### A crystal with a given work function among films that contain aluminium

We search 15 films that contain aluminium for a work function of 3.98 eV, within 0.05 eV. Each candidate is calculated in turn with PBE in SIESTA. Earlier calculations give the mean nearest-neighbour distance for each candidate. These values are listed below.

\begin{tabular}{lrrr}
\hline
candidate & crystal structure & film & mean nearest-neighbour distance (Å) \\
\hline
Ti2Al3Co(010) & – & 12 Å, Co at the surface & 2.641 \\
AlCoNi(11-20) & P3m1 & 5.2 Å & 2.399 \\
AlCo2Ni(100) & I4/mmm & 3.6 Å & 2.393 \\
AlCo(110) & CsCl type & 10.0 Å & 2.447 \\
CaAlSi(11-20) & P-6m2 & 8.4 Å & 2.699 \\
AlRh(110) & CsCl type & 12.7 Å & 2.560 \\
AlAg(11-20) & R-3m & 10.4 Å & 2.775 \\
AlNi2As(100) & Pmn2\_1 & 7.0 Å & 2.351 \\
TaAl(010) & Cmmm & 10.5 Å & 2.792 \\
Ti2Al3Ir(010) & – & 12 Å, Ir at the surface & 2.692 \\
AlCoIrGe(110) & – & 8 Å, Ge at the surface & 2.515 \\
Al3Ru5Si2(110) & – & 11 Å, Si at the surface & 2.545 \\
TiAlRu2(110) & – & 9 Å, Al at the surface & 2.589 \\
AlCo3Pt2(110) & – & 11 Å, Al at the surface & 2.595 \\
AlRu(110) & – & 11 Å, Al at the surface & 2.591 \\
\hline
\end{tabular}

Among films that contain aluminium, earlier results link a larger mean nearest-neighbour distance to a smaller work function in most cases. We use this to choose.

First candidate: CaAlSi(11-20). Result: 3.87 eV. The result falls short of the target. We move to Ti2Al3Co(010), with a smaller mean nearest-neighbour distance of 2.641 Å, and get 3.24 eV. The result for Ti2Al3Co(010) moved away from the target, against the rule of thumb. The mean nearest-neighbour distance is not all that counts. The search continues. To bring the value up, a crystal with a smaller mean nearest-neighbour distance is chosen. This is AlCoNi(11-20) (2.399 Å), which gives 4.01 eV. AlCoNi(11-20) satisfies the target with 4.01 eV. The search ends after three runs.